## Finding the pressure that gives Al3As2P (P3m1) the right change in volume per atom

The aim here is to find the pressure at which the change in volume per atom of Al3As2P (P3m1) reaches -4.65 %, within 0.20 %. Calculations with SevenNet-l3i5 in SevenNet provide the answer. Runs are available at 1, 2, 3 and 4 GPa and at no other settings.

The search begins at 2 GPa, where the result is -2.50 %. Since the value is too high and the direction is not yet known, a second run is made at 4 GPa. It yields -4.63 %. That falls inside the tolerance, which brings the search to a close.